The aim is to find the pressure at which HfTiSiGe (Pmm2) attains a volume per atom of 16.80 Å³, to within 0.06 Å³. Calculations with PBE in VASP provide the answer. Only the settings 0, 2, 4, 6 and 8 GPa enter the calculations, so the answer must come from among them.

Starting at 0 GPa, we find 17.00 Å³. The search now has a value that is too high. Because pressure lowers the volume per atom, it turns to 2 GPa, and this run produces 16.69 Å³. The neighbouring settings 0 GPa and 2 GPa give results on either side of 16.80 Å³, but neither falls within the tolerance. The closer of the two is 2 GPa, with 16.69 Å³. A straight line between the two results reaches the target at about 1.3 GPa.